# Finding the strain along [001] under uniaxial stress that gives Zn2Cd3Se2S3 (Cm) a chosen minimum direct gap

This record follows a search for the strain along [001] under uniaxial stress that brings the minimum direct gap of Zn2Cd3Se2S3 (Cm) to 0.94 eV, within 0.01 eV. All runs used optB88-vdW in CP2K 2026.2. The atomic positions and cell shapes were taken from a prior relaxation with r2SCAN. Results can be looked up for the settings 0, +0.75, +1.5 and +2.25 %, but not for any intermediate setting.

Starting at +1.5 %, we obtain 0.87 eV. Too low. Since one point says nothing about the direction, we make a second run at 0 %, which gives 0.94 eV. This meets the target within the tolerance. In total the search took two runs.